Locating the strain along [100] under uniaxial stress at which SiGe3O8 (Immm) reaches a target minimum direct gap

Target: a minimum direct gap of 2.53 eV for SiGe3O8 (Immm), within 0.02 eV. Variable: strain along [100] under uniaxial stress. Method: MS2 in VASP. Structures: relaxed with PBE prior to these calculations. The available settings are limited to -3.6, -2.4, -1.2 and 0 %.

The first run, at 0 %, gives 2.26 eV. The first run used the setting at one end of the range, and its value came out too low. That leaves only the settings on one side, so −1.2 % is tried next. It gives 2.40 eV. By a linear estimate the target lies at about −2.3 %. The next run is at the nearest available setting, −2.4 %: 2.54 eV. This is within tolerance. The search ends.

Complete run log, in sequence:

```
strain (%)  minimum direct gap (eV)
0                              2.26
−1.2                           2.40
−2.4                           2.54
```